Strain along [100] under uniaxial stress as a control on the volume per atom of SmGa2Pd2 (I4/mmm)

At which strain along [100] under uniaxial stress would the volume per atom of SmGa2Pd2 (I4/mmm) come to 19.60 Å³, within 0.01 Å³? We answered this with PBE runs in VASP 6.6.1. The search was limited to the settings for which runs were possible, namely -2.4, -1.6, -0.8 and 0 %.

At -0.8 %, the first result was 19.55 Å³. Because stretching a crystal usually gives it more volume, and the value so far was too low, we moved to 0 %. It gave 19.60 Å³. It was within the tolerance, so the search stopped there.